Out of 13 crystals that contain gallium, one with a formation energy of -1.1903 eV/atom is wanted, within 0.0900 eV/atom. The formation energy of each candidate is calculated separately, with PBEsol in VASP 6.6.1. The table below lists the mean nearest-neighbour distance of every candidate, taken from earlier calculations.

```
candidate	structure	mean nearest-neighbour distance (Å)
Ga4BiSb3	Pmm2	2.658
Sr4AlGa3Si4H4	P3m1	2.101
Ga2InAs3	C222	2.489
AlGaIn3As2P3	Pm	2.472
Ga4AsP2N	R3m	2.218
SrCaTaGaO6	I-4	2.083
Al3GaIn2SbAs5	Cm	2.499
Sc3GaN4	P2_1/m	2.182
AlGaIn8As10	Cm	2.564
SrLi3GaTe4	P-43m	2.759
Y2GaTlO6	R3	2.077
Sc4AlGa3N8	Cm	2.145
Ga3InN4	Pm-3m	2.180
```

Earlier results for crystals that contain gallium show that those with a larger mean nearest-neighbour distance mostly have a higher formation energy. This guides the choice of candidates. First, Al3GaIn2SbAs5 is calculated, giving -0.2691 eV/atom. This is too high, so the next candidate has a smaller mean nearest-neighbour distance: Ga4AsP2N, whose mean nearest-neighbour distance is 2.218 Å. It gives -0.2313 eV/atom. The result for Ga4AsP2N moved away from the target, against the rule of thumb, so the mean nearest-neighbour distance does not settle the matter on its own. The search continues. Since the value is too high, the next choice is Y2GaTlO6, with a smaller mean nearest-neighbour distance of 2.077 Å. The result is -2.4444 eV/atom. A linear estimate from the last two results places the target near a mean nearest-neighbour distance of 2.157 Å. The closest remaining candidate is Sc4AlGa3N8 (2.145 Å), which gives -1.2475 eV/atom. That value is close enough to -1.1903 eV/atom, so this crystal is the one sought, found after four runs.